Find the strain along [100] under uniaxial stress that brings the mean nearest-neighbour distance of Ti2InAg (P4mm) to 2.7796 Å within 0.0006 Å. Calculations use LDA in GPAW. The available settings are -1, 0, +1 and +2 %. Runs cannot be performed anywhere else.

At 0 % the result is 2.7735 Å. The value is below the target. With a single run the direction is unknown, so we try +2 %, which gives 2.7681 Å.

Since the last step went the wrong way, -1 %, on the opposite side, is tried next, giving 2.7799 Å. This is within the tolerance of the target, so the search ends here.